Screening crystals that contain gallium by minimum direct gap

This search looks for a minimum direct gap of 0.516 eV, within 0.100 eV, among 10 crystals that contain gallium. Each candidate is calculated in turn with PBEsol in VASP.

Previous calculations provide the mean nearest-neighbour distance for all candidates. The table below collects them.

```
candidate         mean nearest-neighbour distance (Å)
AlGa5N6 (Pm)                                   1.9270
Sc3GaN4 (P2_1/m)                               2.1815
Ga5CuTe8 (P-42m)                               2.6027
GaInB2N4 (I-4)                                 1.7126
Y4AlGa3N8 (P3m1)                               2.0421
Al3GaSe6 (R3)                                  2.5182
ScGa5N6 (P3m1)                                 1.9607
Al2GaBAs4 (Cm)                                 2.2744
La4GaCuO8 (C2/m)                               2.1227
YAl4Ga3N8 (Cm)                                 1.9203
```

Previous results on crystals that contain gallium indicate that the minimum direct gap is mostly smaller where the mean nearest-neighbour distance is larger. The search relies on this trend. The first candidate is ScGa5N6. Its minimum direct gap comes out as 2.037 eV. This exceeds the target. The next candidate has a larger mean nearest-neighbour distance. We choose Al2GaBAs4, with 2.2744 Å, which yields 0.225 eV. The last two results define a straight line. It meets the target at a mean nearest-neighbour distance of roughly 2.2240 Å. We take Sc3GaN4 (2.1815 Å), the nearest candidate left, and obtain 0.456 eV. The search is complete after three runs, as this crystal meets the target within the tolerance.